Required pressure for a given density of LuAl2BiO6 (Fm-3m)

Goal: find the pressure that brings the density of LuAl2BiO6 (Fm-3m) to 9.00 g/cm³ within 0.02 g/cm³, using PBEsol calculations in VASP 6.6.1. My runs are limited to 0, 3, 6 and 9 GPa.

A first calculation at 0 GPa yields 8.76 g/cm³.

The value so far is too low. Since pressure raises the density, I moved to 6 GPa, which gave 8.99 g/cm³. This is close enough to the target of 9.00 g/cm³, and the search ends after two runs.